Searching crystals of space group Fm-3m for a chosen formation energy

Which of 11 crystals of space group Fm-3m has a formation energy of -3.0835 eV/atom, within 0.1000 eV/atom? We calculate the formation energy of one candidate at a time with vdW-DF-cx in SIESTA. For each candidate, the table lists the mean atomic mass, which is known beforehand.

| candidate | mean atomic mass (u) |
|---|---|
| Cu6PtAs | 81 |
| K2AgPdF6 | 41 |
| CaHfF6 | 42 |
| Na2AgPdF6 | 37 |
| BaCaNb2O6 | 46 |
| MgSc6CdC2 | 43 |
| CaSnF6 | 34 |
| K3LaI6 | 102 |
| CaZrF6 | 31 |
| CaTiF6 | 25 |
| K3LaBr6 | 74 |

Earlier results for crystals of space group Fm-3m show that those with a higher mean atomic mass mostly have a higher formation energy as well. This trend guides the choice of candidates. K3LaI6 goes first, with a formation energy of -1.7656 eV/atom. To bring the value down, we try Cu6PtAs, with a mean atomic mass of 81 u, which is lower. It returns -0.0248 eV/atom. Cu6PtAs goes the wrong way, which shows that the mean atomic mass alone does not decide the outcome. We carry on. Since the value lies above the target, we choose CaTiF6 for its lower mean atomic mass, 25 u. Its result is -3.7661 eV/atom. A straight line through the last two results puts the target at a mean atomic mass of about 35 u. Of the remaining candidates, CaSnF6 comes nearest with 34 u, and it gives -3.0459 eV/atom. With that, the search finds its crystal and ends.